Using GPAW 26.7.0 with r2SCAN+D3(BJ), a series of runs is made to locate the strain along [001] under uniaxial stress at which the band gap of AlGa2N3 (Immm) matches 1.98 eV to within 0.01 eV. Each structure had already been relaxed with r2SCAN, and these calculations were performed on the resulting geometries. Runs may be carried out at -1, -0.5, 0 and +0.5 %, and at no other settings.

At 0 %, the starting point, the result is 1.92 eV. That is too low, but which way to go is not yet known from one run. A trial at -0.5 % gives 1.95 eV.

A straight line through the last two runs reaches the target at about -1.00 %. The nearest available setting is -1 %, which gives 1.98 eV. The result is within tolerance, which concludes the search.